Among 10 crystals that contain magnesium, one with a formation energy within 0.100 eV/atom of -2.992 eV/atom is sought. Calculations are performed with LDA in SIESTA for a single candidate at a time. The candidates are listed below together with their mean atomic mass, which is known beforehand.

```
candidate      structure  mean atomic mass (u)
Mg4AsBr3Cl2        P-62m                 48.28
MgO               P6_3mc                 20.15
MgZn2CdO4           P3m1                 41.43
MgGe2SnN4             Cm                 43.04
MgSiSb2           Pna2_1                 73.98
MgCd4Te2S3          I4mm                 82.53
MgHg2PbTe4           R3m                142.89
Ca2MgPN           P4/mmm                 29.89
MgO          zinc blende                 20.15
Mg3CdTe2SeS         Pmm2                 68.94
```

The choice of candidates is guided by earlier results for crystals that contain magnesium, in which a higher mean atomic mass mostly accompanies a higher formation energy.

The search begins with Mg4AsBr3Cl2, which gives -1.612 eV/atom. The value is above the target. A lower mean atomic mass is therefore sought, and MgO (P6_3mc) (20.15 u) is calculated next, giving -2.922 eV/atom. Accordingly, this is the crystal sought, and the search is concluded.